**Finding the strain along [100] under uniaxial stress that gives Ti2CoCu (P4/mmm) the right Fermi velocity**

At what strain along [100] under uniaxial stress does Ti2CoCu (P4/mmm) arrive at a Fermi velocity of 2.79 ×10⁵ m/s, give or take 0.01 ×10⁵ m/s? The search below answers this with PBEsol calculations in GPAW. Runs are available at -2, -1, 0, +1 and +2 % and at no other settings.

Starting at 0 %, the calculation returns 2.75 ×10⁵ m/s.

Since the value is too low and the direction is not yet known, a second run is made at −1 %. It yields 2.80 ×10⁵ m/s. With that, the target of 2.79 ×10⁵ m/s is met within the tolerance, and two runs turned out to be enough.